**A worked example: the maximum zone-centre phonon frequency without LO shift of SiC (R-3m) as a function of the strain along [11-20] under uniaxial stress**

The task: find the strain along [11-20] under uniaxial stress at which SiC (R-3m) has a maximum zone-centre phonon frequency without LO shift of 882.9 cm⁻¹, give or take 1.0 cm⁻¹. Calculations with PBE, run in the unnamed code, will answer it. You cannot pick any value you like here. Runs are possible at -1.6, -0.8, 0, +0.8 and +1.6 %, and at no other settings.

The first calculation, at 0 %, gives 875.1 cm⁻¹. This value is below the target, and one point alone does not show the direction to move. A second run at −1.6 % gives 885.6 cm⁻¹.

Now the target is bracketed by the runs at −1.6 % and 0 %. We choose −0.8 %, which lies in between, and get 880.7 cm⁻¹. No setting gives a result within the tolerance. The two neighbours −1.6 % and −0.8 % have results on either side of the target of 882.9 cm⁻¹, and −0.8 % is the closer of them with 880.7 cm⁻¹. A straight line between the two results would meet the target at about −1.16 %.